Our target is a band gap of 6.561 eV for KSi2BO6 (P2_12_12_1), within 0.020 eV. We vary the pressure and calculate each setting with r2SCAN+D3(BJ)-ATM in the unnamed code. At present the workflow accepts just the settings 0, 1.5, 3 and 4.5 GPa.

Our first run uses 0 GPa and returns 6.252 eV. At the outermost setting the first run gives a value that is too low. The remaining candidates all lie on one side, and the next run, with 1.5 GPa, gives 6.370 eV. The last two runs define a straight line that meets the target at roughly 3.9 GPa. We take 4.5 GPa, the nearest available setting, and obtain 6.572 eV. That meets the tolerance, and the search for 6.561 eV ends here.